## Picking a crystal by density among crystals that contain sulfur

Task: among 10 crystals that contain sulfur, find one with a density of 5.58 g/cm³, within 0.08 g/cm³. Each candidate is calculated separately with rev-vdW-DF2 in VASP 6.6.1.

The following table gives the mean atomic mass, which is known in advance for all candidates:

```json
[
  {"candidate": "Ti4Te7S (Pm)", "mean atomic mass (u)": 93},
  {"candidate": "Sc2GeSb2S7 (P-3m1)", "mean atomic mass (u)": 53},
  {"candidate": "HfTaSnS6 (P3m1)", "mean atomic mass (u)": 75},
  {"candidate": "VS2 (R3m)", "mean atomic mass (u)": 38},
  {"candidate": "NbReMo2S8 (P3m1)", "mean atomic mass (u)": 61},
  {"candidate": "ZrPt2SnS8 (P2)", "mean atomic mass (u)": 71},
  {"candidate": "ZrWSn2S4 (P-6m2)", "mean atomic mass (u)": 80},
  {"candidate": "CuS (P6_3/mmc)", "mean atomic mass (u)": 48},
  {"candidate": "Sn8TeS7 (Cm)", "mean atomic mass (u)": 81},
  {"candidate": "AsS (P2_1/c)", "mean atomic mass (u)": 53}
]
```

In earlier results for crystals that contain sulfur, crystals with a higher mean atomic mass mostly show a higher density. That is the rule used here to select candidates.

Starting with CuS, the result is 4.68 g/cm³.

Too low. A higher mean atomic mass is needed, so ZrPt2SnS8 (71 u) is next, giving 5.62 g/cm³.

Here the search ends, since this is the crystal we wanted.